Searching among gadolinium-doped crystals for a wanted change in volume per atom

Our goal is a change in volume per atom of 1.35 %, within 0.10 %, and the candidates are 9 gadolinium-doped crystals. Each is calculated separately with PET-OMat-S using UPET 0.3.1. The distance to the site's neighbours of every candidate is already known from earlier calculations, as the following table shows.

| candidate | crystal structure | defect | mean distance to neighbours (Å) |
|---|---|---|---|
| PbSe | rock salt | Gd-doped, cell of 32 atoms | 2.967 |
| MoN | P6_3/mmc | Gd-doped, cell of 32 atoms | 2.335 |
| CeO2 | fluorite | Gd-doped, cell of 24 atoms | 2.399 |
| HfN | rock salt | Gd-doped, cell of 32 atoms | 2.359 |
| CdS | zinc blende | Gd-doped, cell of 32 atoms | 2.660 |
| SrTiO3 | cubic perovskite | Gd-doped, cell of 40 atoms | 2.152 |
| Rh | fcc | Gd-doped, cell of 27 atoms | 2.771 |
| LiNbO3 | R3c | Gd-doped, cell of 40 atoms | 2.227 |
| Ce2YO3 | P-3m1 | Gd-doped, cell of 24 atoms | 2.412 |

Among gadolinium-doped crystals, a larger distance to the site's neighbours has mostly gone together with a smaller change in volume per atom in earlier results, and the search uses this to decide which candidate to try.

The search begins with Gd-doped PbSe, which yields -0.24 %. Because the last value is too low, the next candidate should have a smaller distance to the site's neighbours. Gd-doped CdS, at 2.660 Å, is chosen and yields 1.37 %. Because this result meets the target of 1.35 % within the tolerance, this crystal is the one the search was after.